The density of Nb (bcc) was to be brought to 8.33 g/cm³, within 0.01 g/cm³, by choice of the biaxial strain in the (001) plane. The runs used MACE-MPA-0 in MACE. The set of settings was fixed in advance at -1.5, -0.75, 0, +0.75 and +1.5 %, so runs could be made at these values only.

The run at 0 % came first and gave 8.45 g/cm³. The next setting, +1.5 %, was chosen on the side indicated by the fact that stretching a crystal usually lowers its density, as the value so far was too high. It gave 8.33 g/cm³. The result fell within the tolerance, and no further runs were needed.